This section seeks, among 11 crystals of two elements, a crystal whose density equals 10.07 g/cm³ to within 0.30 g/cm³, with each candidate calculated in turn using PBE as implemented in VASP. Each candidate's mean atomic mass is available beforehand and is given in the following table.

```
candidate	mean atomic mass (u)
Ru3O4 (Fd-3m)	52.5
BeCd2 (Amm2)	77.9
MnFe3 (P4/mmm)	55.6
TiAu3 (I4/mmm)	159.7
SiGe7 (Amm2)	67.1
CO2 (P6_3/mmc)	14.7
AgMo (P4/nmm)	101.9
GaAs (NiAs type)	72.3
GaP (R-3m)	50.3
Na2Se (antifluorite)	41.7
Mn2Si5 (P4/mmm)	35.8
```

For crystals of two elements, earlier results indicate that a higher mean atomic mass mostly comes with a higher density. This relation is used to direct the search. The first crystal calculated is Ru3O4, which gives 7.52 g/cm³. This falls short of the target, and the search therefore turns to a crystal with a higher mean atomic mass, namely BeCd2 (77.9 u). Its result is 6.69 g/cm³. This result for BeCd2 departs from the expected trend and moves away from the target, a sign that other factors besides the mean atomic mass play a part. The search is therefore continued. With the value too low, the next choice is AgMo, which has a higher mean atomic mass of 101.9 u and gives 9.88 g/cm³. The search therefore ends with this crystal, which matches the target of 10.07 g/cm³ after three runs.